We look for the pressure that gives AlRu (CsCl type) a mean nearest-neighbour distance of 2.554 Å, within 0.002 Å, using PET-OMat-S calculations in UPET. The available runs cover 0, 3, 6 and 12 GPa and nothing in between.

Starting from 3 GPa, the calculation gives 2.590 Å. The value so far is too high. Since pressure usually brings the atoms closer together, the next setting to try is 12 GPa, which gives 2.555 Å. This result falls inside the tolerance, and the search stops here.